The question here is what pressure brings the volume per atom of MgNiBi (half-Heusler) to 20.23 Å³, to within 0.04 Å³. Calculations with CHGNet 0.3.0 in the chgnet package answer it. The settings we could run are 0, 1, 2 and 3 GPa. Nothing in between was computed.

First run at 0 GPa: 20.50 Å³. Pressure lowers the volume per atom. Given that the value is too high, 1 GPa is the sensible next setting, and it gives 20.24 Å³. Good enough. The search ends here, after two runs in total.